# Finding the strain along [001] under uniaxial stress at which Ba2ZrPbO6 (P4/mmm) reaches a target band gap

Which strain along [001] under uniaxial stress gives Ba2ZrPbO6 (P4/mmm) a band gap of 0.31 eV, within 0.02 eV? Runs with PBE in SIESTA are carried out until this is settled. The calculations use structures that had previously been relaxed with PBEsol. The setup permits calculations at -1, 0, +1 and +2 %, and no other values can be chosen.

At 0 %, the calculation yields 0.43 eV. This lies above the target. A second run at −1 % is needed to establish the direction, and it gives 0.56 eV. A linear estimate from the last two runs places the target near +0.9 %. We therefore run at +1 %, the closest setting available, and obtain 0.31 eV. This result lies within the tolerance of the target, and the search ends here.

All of the runs discussed so far are collected in the following table, in the order of execution.

```
strain (%),band gap (eV)
0,0.43
-1,0.56
1,0.31
```